**Maximum zone-centre phonon frequency without LO shift of LiBr (rock salt) as a function of pressure**

Target: a maximum zone-centre phonon frequency without LO shift of 288.0 cm⁻¹ ± 9.0 cm⁻¹ for LiBr (rock salt). Parameter varied: pressure. Method: PBE, Quantum ESPRESSO. The protocol allows calculations at 0, 5, 10 and 15 GPa and at no intermediate or further settings.

Starting at 15 GPa, the calculation yields 329.6 cm⁻¹. The first run used an end setting of the range and its result was too high, so only settings on one side remain. The next is 10 GPa, which gives 286.8 cm⁻¹. The result agrees with the target of 288.0 cm⁻¹ to within the tolerance, so the search is complete after two runs. Interpolation between runs: exactly 288.0 cm⁻¹ at about 10.14 GPa.